The goal is the biaxial strain in the (0001) plane at which Sb (R-3m) has a volume per atom of 28.592 Å³, to within 0.020 Å³. Each run uses revPBE+D3(BJ) in Quantum ESPRESSO. The choice of setting is limited to -1.5, -1, -0.5 and 0 %.

Start at 0 %. This gives 28.883 Å³. The result is too high, and stretching a crystal usually gives it more volume. So -0.5 % is the next setting. It yields 28.765 Å³. A straight line through the last two runs reaches the target near -1.23 %. The nearest available setting is -1 %, which gives 28.658 Å³. The linear estimate from the last two runs is about -1.31 %. We take -1.5 %, the nearest available, and obtain 28.550 Å³. Between -1.5 % and -1 % there is no further setting to try. Their results enclose 28.592 Å³ but lie outside the tolerance. -1.5 % comes closest, with 28.550 Å³. Interpolating gives roughly -1.31 %.

Here are all the runs, in the order they were done.

| strain (%) | volume per atom (Å³) |
|---|---|
| 0 | 28.883 |
| -0.5 | 28.765 |
| -1 | 28.658 |
| -1.5 | 28.550 |